The question is which of 12 crystals that contain silicon reaches a band gap of 8.64 eV, within 0.20 eV. Each candidate is calculated in turn, with B3LYP in VASP. Before these calculations, the structures had been relaxed with PBE.

The candidates, with their known mean atomic mass:

| candidate | mean atomic mass (u) |
|---|---|
| ZrHfSiGeO8 (Pmmm) | 41.54 |
| Si5Ge3 (P-43m) | 44.79 |
| MgSi2GeO6 (R3) | 24.91 |
| SiCO4 (C222_1) | 17.35 |
| SiO2 (P4_12_12) | 20.03 |
| Hf3SiO8 (P2/m) | 57.63 |
| TiSiO4 (F-43m) | 23.32 |
| Si2GeSnO8 (Pm) | 31.29 |
| ZrHf2SiO8 (Pmmm) | 50.36 |
| Si2GeO6 (C222) | 24.98 |
| TiPtSi (half-Heusler) | 90.34 |
| HfSiO4 (P-4m2) | 45.10 |

Earlier results for crystals that contain silicon show a trend. Those with a higher mean atomic mass mostly have a smaller band gap. This guides the choice of candidates. First candidate: Si2GeO6. Its band gap comes out at 6.60 eV. The last result is too low, so the search moves to a lower mean atomic mass. SiCO4 (17.35 u) gives 8.67 eV. It matches 8.64 eV within the tolerance. The search ends with this crystal.